At what pressure does the lattice parameter a of Ca5Se4O (I4/mmm) reach 4.026 Å, to within 0.008 Å? We answer this with calculations using PBEsol in VASP. Only the settings 0, 2, 4 and 8 GPa are open to calculation, and no values in between can be tried.

We begin at 0 GPa and obtain 4.073 Å. So far the value is too high. Physics gives a clear hint here: pressure usually shortens the lattice parameters. Following that hint, we move to 4 GPa and obtain 3.983 Å. By a straight-line estimate from the two latest runs, we need about 2.1 GPa. The closest setting is 2 GPa, which gives 4.024 Å. This result lies within the tolerance, which completes the search.

For reference, every run from the steps above is collected in the following table, in the order in which it was made.

| pressure (GPa) | a (Å) |
|---|---|
| 0 | 4.073 |
| 4 | 3.983 |
| 2 | 4.024 |